## Locating a wanted minimum direct gap among crystals that contain nitrogen

The search covers 11 crystals that contain nitrogen and seeks a minimum direct gap of 1.2 eV, within 0.1 eV, using HSE06 in VASP 6.6.1 for one candidate after another. Before these calculations, a relaxation with r2SCAN fixed the crystal structures.

For every candidate, the mean atomic mass is already known and appears in the table.

\begin{tabular}{lrr}
\hline
candidate & structure & mean atomic mass (u) \\
\hline
AlBPN & Pmc2\_1 & 20.7 \\
Sc4AlInN6 & C2/m & 33.8 \\
ScN & rock salt & 29.5 \\
YScAlN3 & Cm & 33.8 \\
YIn3N4 & Pm-3m & 61.2 \\
ScIn5N6 & P3m1 & 58.6 \\
Ca2AuN & R3m & 72.8 \\
Y3ScIn2N6 & Pmmm & 52.1 \\
YScAl2N4 & P2/m & 30.5 \\
MnNF & Pmn2\_1 & 29.3 \\
ScAlN2 & R-3m & 25.0 \\
\hline
\end{tabular}

Earlier results for crystals that contain nitrogen show that those with a higher mean atomic mass mostly have a smaller minimum direct gap. This guides the choice of candidates.

1. The search starts with ScN, whose minimum direct gap comes out at 2.0 eV.
2. The result exceeds the target. The search moves to a higher mean atomic mass and takes Y3ScIn2N6 (52.1 u), which gives 1.4 eV.
3. A linear estimate from the last two results places the target near a mean atomic mass of 59.6 u. The closest candidate left is ScIn5N6, at 58.6 u, which yields 1.2 eV.

This crystal is the one the search looks for, so the search stops here.